### Crystals that contain silicon: screening by effective electron mass

This entry searches 12 crystals that contain silicon for an effective electron mass of 0.315 mₑ within 0.010 mₑ. Each candidate is calculated in turn with LDA in CP2K 2026.2. For each candidate, the band gap is known from earlier calculations:

```
candidate           band gap (eV)
Si2SnO6 (C2)                3.421
CaMgSi2O6 (R-3)             5.138
ZnSiO3 (R32)                3.443
Si7Ge5 (P3m1)               0.415
Si4PbC5 (I-4)               1.825
MgZn2Al2Si3N8 (Pm)          2.363
SnSiO4 (C2)                 3.187
Ag2SiTe3 (Cmc2_1)           0.474
Zn2SiGeAs4 (Pc)             0.636
ZrSi3Ge2N8 (Pm)             2.485
Mg2SiGeN4 (Pc)              3.615
Si2GeSn2CN8 (Pm)            1.220
```

In earlier results for crystals that contain silicon, those whose band gap is larger mostly have a larger effective electron mass. The selection follows this rule, restricted to crystals that contain silicon.

The first candidate is ZnSiO3, with an effective electron mass of 0.344 mₑ.

The next candidate, Si2SnO6, has a smaller band gap of 3.421 eV and gives 0.548 mₑ.

Contrary to the rule of thumb, Si2SnO6 moves the result away from the target, which shows that the band gap is not the only factor. The search continues. The next candidate, Si4PbC5, has a smaller band gap of 1.825 eV and gives 0.308 mₑ.

This matches the target of 0.315 mₑ within the tolerance, so the crystal is the one looked for.